# Search among crystals that contain cobalt for a given formation energy

This search goes through 11 crystals that contain cobalt, one at a time, until one shows a formation energy of -0.89 eV/atom within 0.04 eV/atom. Method: PBEsol in Quantum ESPRESSO.

Each candidate and its mean nearest-neighbour distance, computed earlier:

| candidate | mean nearest-neighbour distance (Å) |
|---|---|
| FeCoNi2 (Cmmm) | 2.44 |
| HfCoNiSi2 (Cmme) | 2.35 |
| V2MnCo (P4/mmm) | 2.45 |
| Al3Co (P-6m2) | 2.51 |
| BaCo2CN (Fmmm) | 2.04 |
| AlCoPt2 (R3m) | 2.52 |
| Co2RhRu (P4/mmm) | 2.55 |
| Mn2CoNi (P4/mmm) | 2.46 |
| FeCo3Ni3Pd2 (P31m) | 2.46 |
| CoRu (R-3m) | 2.55 |
| Li2NbCo3O8 (R-3m) | 1.90 |

In crystals that contain cobalt, mean nearest-neighbour distance is a useful guide, since earlier results mostly pair a larger mean nearest-neighbour distance with a higher formation energy.

FeCoNi2 is calculated first and gives -0.04 eV/atom. That is too high, so the next candidate should have a smaller mean nearest-neighbour distance: BaCo2CN, with 2.04 Å, which gives -0.17 eV/atom. Since the value is too high, Li2NbCo3O8 is tried next for its smaller mean nearest-neighbour distance of 1.90 Å. It gives -1.76 eV/atom. Target -0.89 eV/atom not reached. The rule behind the search and the results to date point to a mean nearest-neighbour distance between 1.90 Å and 2.04 Å. No untried candidate lies there. The closest result came from BaCo2CN, with -0.17 eV/atom.